### Finding the biaxial strain in the (001) plane that gives SiGeSn2O8 (Imm2) a set band gap

GPAW 26.7.0 calculations with PBE guide the search. The target is a band gap of 1.50 eV for SiGeSn2O8 (Imm2), within 0.02 eV. We vary the biaxial strain in the (001) plane. The runs exist for -3.6, -2.4, -1.2 and 0 %, and for no other settings.

The search starts at 0 %, with a result of 1.40 eV. With the first run placed at the extreme end of the range and its result too low, the search could only move in one direction. -2.4 % was therefore tried next, giving 1.56 eV.

The last two runs give a linear estimate of about -1.5 %. We choose -1.2 %, the closest setting, and find 1.47 eV. The search ends without a match. Results for -2.4 % and -1.2 % bracket the target of 1.50 eV, but both miss the tolerance. We report -1.2 % as the closest, at 1.47 eV. Linear interpolation puts the target near -1.6 %.